Finding the pressure at which ZnReS4 (P2/m) reaches a set volume per atom

For ZnReS4 (P2/m), find the pressure at which the volume per atom comes to 16.06 Å³ within 0.07 Å³. Each run is a calculation with PBEsol in VASP. At settings other than 0, 3, 6, 9 and 12 GPa, no runs are possible.

The first run, at 0 GPa, gives 16.61 Å³. Here the value is too high. It is known that pressure lowers the volume per atom, so 3 GPa is chosen next. The run gives 16.21 Å³.

Not far enough yet, so the search continues past the last setting to 9 GPa, with 15.55 Å³. Since the target falls between the values at 3 GPa and 9 GPa, 6 GPa is tried, giving 15.86 Å³. Neither 3 GPa nor 6 GPa gives a result within the tolerance, although the target of 16.06 Å³ lies between them and no setting exists in between. The nearer one is 3 GPa, which gives 16.21 Å³. Interpolating linearly, the target would be reached at about 4.3 GPa.